For HfTiS4 (P-3m1), the biaxial strain in the (0001) plane is sought at which the volume per atom equals 19.345 Å³ to within 0.070 Å³. The runs are done with PBE+D3(BJ) in VASP. Runs are available only at -2, -1, 0, +1 and +2 %.

The run at -2 % comes first and gives 19.193 Å³. So far the value was too low. The next setting, 0 %, lies on the side indicated by the fact that stretching a crystal usually gives it more volume. Its result was 19.853 Å³. The target lies between the results at -2 % and 0 %, so the next run is at -1 %. It gives 19.524 Å³. No available setting meets the target of 19.345 Å³. The results for the neighbouring settings -2 % and -1 % bracket it, but both lie outside the tolerance. -2 % comes closest, at 19.193 Å³. A straight line between the two results crosses the target near -1.5 %.